### Finding a crystal of the required band gap among crystals that contain indium

Which of these 9 crystals that contain indium comes to a band gap of 1.256 eV within 0.060 eV? Candidates are taken one at a time, with optB88-vdW calculations in VASP.

The mean atomic mass is available for all the candidates, as follows.

| candidate | structure | mean atomic mass (u) |
|---|---|---|
| Al2InAsP2 | P3m1 | 51 |
| Ga2InSbAs2 | P3m1 | 88 |
| Al2InN3 | I-4m2 | 35 |
| GaIn2As2P | P3m1 | 80 |
| Li2InRhO4 | P-3m1 | 37 |
| YScInN3 | P3m1 | 48 |
| In2Pt | antifluorite | 142 |
| InCuTe2 | I-42d | 108 |
| InBN2 | R3m | 38 |

Earlier results for crystals that contain indium show that those with a higher mean atomic mass mostly have a smaller band gap, which guides the choice here. First up is In2Pt, which gives 0.000 eV. The value falls short, so we pick GaIn2As2P, with a lower mean atomic mass of 80 u. Result: 0.000 eV. As the result is below the target, the next candidate should have a lower mean atomic mass. Al2InN3, at 35 u, comes out at 1.711 eV. By a linear estimate the target sits at a mean atomic mass of about 47 u, so the next candidate is YScInN3, with 48 u, the nearest of those left. Result: 1.235 eV. This crystal is the one sought, and the search ends.